This entry tracks a search for the pressure that brings the change in volume per atom of Hf2GeSnO8 (Immm) to -1.41 %, within 0.20 %, using PBE calculations in CP2K. Bear in mind that we can only look at 2.5, 5, 7.5 and 10 GPa, since those are the settings for which runs can be done here.

Starting from 7.5 GPa, the first result is -3.58 %. That is too low, and one run alone does not show which way to move, so a second run was made at 2.5 GPa. It gives -1.28 %. The search is finished: the result lies within the tolerance, reached in two runs. Interpolation between the runs gives about 2.78 GPa as the setting for exactly -1.41 %.